# Search for the biaxial strain in the (001) plane that gives SnO (P4/nmm) the wanted volume per atom

The aim is to find the biaxial strain in the (001) plane at which SnO (P4/nmm) has a volume per atom of 17.69 Å³ (within 0.04 Å³), using PBE+D3(BJ) calculations carried out with VASP 6.6.1. Runs are restricted to -1.6, -0.8, 0, +0.8 and +1.6 %.

A value of 17.48 Å³ is obtained in the first run, at 0 %.
Given that stretching a crystal usually gives it more volume, and that the value so far is too low, the next setting is +0.8 %. It gives 17.66 Å³.
The result meets the target of 17.69 Å³ within the tolerance, which ends the search.